We want the biaxial strain in the (001) plane at which Si2N2O (Cmc2_1) has a band gap of 6.33 eV, to within 0.04 eV, and we find it with HSE06@PBE calculations in GPAW 26.7.0. These calculations start from structures that had already been relaxed with another method, PBEsol. The choice is limited to the settings that can actually be calculated, namely -2.4, -1.2, 0, +1.2 and +2.4 %.

A first calculation at −1.2 % yields 6.70 eV.

The value is above the target, and it is not yet clear which way the setting should change. At −2.4 % the result is 6.91 eV.

The last two runs, joined by a straight line, reach the target at roughly +0.9 %. So the next run is at +1.2 %, the nearest setting available, giving 6.34 eV.

That is within the tolerance, so the search ends here after three runs.